With PBEsol in CP2K, 14 crystals of two elements are calculated one at a time until a maximum zone-centre phonon frequency without LO shift within 20.0 cm⁻¹ of 369.4 cm⁻¹ is found.

The mean atomic mass of each candidate is already known and is listed below.

| candidate | structure | mean atomic mass (u) |
|---|---|---|
| InTe | rock salt | 121 |
| RbBr | rock salt | 83 |
| NbN | I4_1md | 53 |
| RbN3 | R-3m | 32 |
| AuPt2 | CdI2 type | 196 |
| GePb | zinc blende | 140 |
| Nb2Se5 | C2/m | 83 |
| LaAl6 | Pm-3m | 43 |
| SrGa2 | P6/mmm | 76 |
| Li2Au | I4/mcm | 70 |
| RuGe | CsCl type | 87 |
| PbTe | rock salt | 167 |
| Hf2Ag | I4/mmm | 155 |
| LiPb | Fd-3m | 107 |

Earlier work on crystals of two elements shows that a higher mean atomic mass is mostly found together with a lower maximum zone-centre phonon frequency without LO shift, and this is used to direct the search. First to be calculated is RuGe, with 164.7 cm⁻¹. This is too low, so a crystal with a lower mean atomic mass is taken next: SrGa2, with 76 u. It gives 216.9 cm⁻¹. The last two results, taken on a straight line, point to a mean atomic mass of about 44 u. The next candidate is therefore LaAl6 (43 u), giving 582.5 cm⁻¹. Joining the two latest results by a straight line places the target near a mean atomic mass of 62 u. Li2Au, with 70 u, is the nearest remaining candidate and yields 371.9 cm⁻¹. This is the crystal that was sought, and the search ends.